This search looks for a crystal among 10 crystals that contain phosphorus whose electronic permittivity comes to 7.5, to within 0.2. Each is calculated in turn with PBEsol in VASP.

Earlier calculations supply minimum direct gap for all candidates, listed below.

| candidate | structure | minimum direct gap (eV) |
|---|---|---|
| Al2AsP | P-4m2 | 1.3 |
| BaLi2MgP2O8 | P-3m1 | 5.0 |
| B4PN3 | P-43m | 1.5 |
| MgP2O6 | P4_2/mnm | 2.6 |
| Al6P5N | P31m | 1.6 |
| ScCdPS | R3m | 2.1 |
| SiP2O7 | P6_3/m | 6.0 |
| Mg3PCl3 | Pm-3m | 2.3 |
| SiGeP2O | Cc | 1.2 |
| Mg2PI | R-3m | 1.4 |

Guide for the selection: in earlier results for crystals that contain phosphorus, minimum direct gaps and electronic permittivities mostly move in opposite directions.

Starting point SiGeP2O, result 9.1.

This is too high, so a crystal with a larger minimum direct gap comes next: Mg3PCl3, whose minimum direct gap is 2.3 eV. It gives 4.6.

From a linear estimate, the target lies at a minimum direct gap of about 1.6 eV. Al6P5N has 1.6 eV and yields 8.4.

The result is above target, so ScCdPS, with a larger minimum direct gap of 2.1 eV, is next. It gives 7.4.

Target met. This crystal ends the search after four runs.